This memo reports a search for the share of Si replaced by As at which ZrTiSi4 (F222) has a lattice parameter b of 8.501 Å, to within 0.002 Å. All runs use PET-MAD-S 1.6 in UPET. Only the following settings can be checked: 0, 4.17, 6.25 and 25 %.

The first run, at 0 %, gives 8.487 Å. The first run used the setting at one end of the range, and its value came out too low. Only settings on one side remain, so 6.25 % is next. It gives 8.507 Å. On a linear estimate the target lies at about 4.4 %. Running at the nearest available setting, 4.17 %, yields 8.501 Å. That is within tolerance of the target, so the search stops here.

For reference, the runs are tabulated here in the sequence in which they were carried out.

```
share replaced (%)	b (Å)
0	8.487
6.25	8.507
4.17	8.501
```